Calculations with LDA, run in GPAW 26.7.0, are used to find the pressure that gives CaMg2Bi2 (P-3m1) a density of 6.07 g/cm³ within 0.03 g/cm³. Runs may be made at 0, 1, 2 and 4 GPa. No other settings are possible.

At 4 GPa, the first calculation yields 6.43 g/cm³.

The value obtained is too high. Physically, pressure raises the density. The search accordingly proceeds to 2 GPa, with a result of 6.19 g/cm³.

From a straight line through the last two points, about 1.0 GPa is expected to meet the target. The nearest setting is 1 GPa, and it gives 6.06 g/cm³.

Since this is within the tolerance, the search is closed, having taken three runs in total.